# Tuning the volume per atom of BaAl4 (I4/mmm) by pressure

Goal: a volume per atom of 20.97 Å³ for BaAl4 (I4/mmm), within 0.10 Å³, by choice of pressure. The runs are done with PBEsol in VASP 6.6.1. The choice of settings is limited to 0, 2, 4 and 6 GPa.

We start at 2 GPa and obtain 22.28 Å³. The value so far is too high. Since pressure lowers the volume per atom, the next run uses 4 GPa. It gives 21.61 Å³. The last two runs define a line that meets the target near 5.9 GPa. Running at 6 GPa, the nearest setting, gives 21.03 Å³. This falls within the tolerance. The search is complete after three runs.